**Looking through films with (11-20) faces that contain nitrogen for a given electron affinity**

The goal is an electron affinity of 2.78 eV, within 0.09 eV, found among 13 films with (11-20) faces that contain nitrogen. The electron affinity of each candidate is calculated in turn with PBEsol in VASP 6.6.1. Before the calculations, each structure was relaxed with PBE. Earlier calculations give the band gap for each candidate:

| candidate | crystal structure | film | band gap (eV) |
|---|---|---|---|
| YAl2InN4(11-20) | P3m1 | 8.5 Å | 1.296 |
| In2PN(11-20) | P3m1 | 9.7 Å | 0.310 |
| InN(11-20) | wurtzite | 7.1 Å | 0.509 |
| B2PN(11-20) | R3m | 8.7 Å | 0.175 |
| YAlN2(11-20) | R3m | 5.1 Å | 0.956 |
| ScAlN2(11-20) | P3m1 | 10.0 Å | 2.216 |
| ZnGeN2(11-20) | R3m | 9.7 Å | 0.282 |
| AlN(11-20) | wurtzite | 7.8 Å | 2.645 |
| ScInN2(11-20) | R-3m | 6.6 Å | 0.332 |
| AlBPN(11-20) | P3m1 | 11.1 Å | 1.458 |
| BN(11-20) | wurtzite | 12.8 Å | 3.953 |
| Al2InN3(11-20) | – | 10 Å, In at the surface | 1.101 |
| YAl6In2N9(11-20) | – | 10 Å, Y at the surface | 1.436 |

Earlier results for films with (11-20) faces that contain nitrogen show that those with a larger band gap mostly have a smaller electron affinity. We use this to choose the next candidate. The first candidate is ZnGeN2(11-20). Its electron affinity comes out at 5.12 eV. The last result sits above the target. Next comes AlN(11-20), with its larger band gap of 2.645 eV, and it gives 3.07 eV. That is too high, so next is a crystal with a larger band gap. This is BN(11-20), at 3.953 eV, and it gives 2.80 eV. This crystal meets the target, and we stop.